Task: find the biaxial strain in the (0001) plane at which the density of Ti4AlN3 (P6_3/mmc) reaches 4.72 g/cm³, within 0.02 g/cm³. Each trial is a PBEsol calculation in VASP. You may choose from -2.4, -1.2, 0, +1.2 and +2.4 %, and no other settings are possible.

The search begins at -2.4 %, which gives 5.06 g/cm³. So far the result is too high, and it is known that stretching a crystal usually lowers its density. The search therefore continues with 0 % and obtains 4.88 g/cm³.

The last two runs, joined by a straight line, point to about +2.1 %. At +2.4 %, the nearest setting available, the result is 4.72 g/cm³. The target of 4.72 g/cm³ is now met within the tolerance, and the search is complete.

To summarise, the next table shows all of these runs in the order they were performed.

| strain (%) | density (g/cm³) |
|---|---|
| -2.4 | 5.06 |
| 0 | 4.88 |
| 2.4 | 4.72 |